### Tuning the minimum direct gap of CaSnPbCl6 (P312) by biaxial strain in the (0001) plane

At which biaxial strain in the (0001) plane does the minimum direct gap of CaSnPbCl6 (P312) come to 2.865 eV, within 0.010 eV? We answer this with calculations using PBEsol in VASP 6.6.1. We restrict the calculations to the settings -2.4, -1.2, 0, +1.2 and +2.4 %, since the setup admits no others.

The first run, at -2.4 %, gives 2.949 eV.
With the first setting at the edge of the range and its value too high, the search has only one direction to go. It proceeds to -1.2 %, which gives 2.871 eV.
With this result inside the tolerance around the target of 2.865 eV, the search concludes after two runs.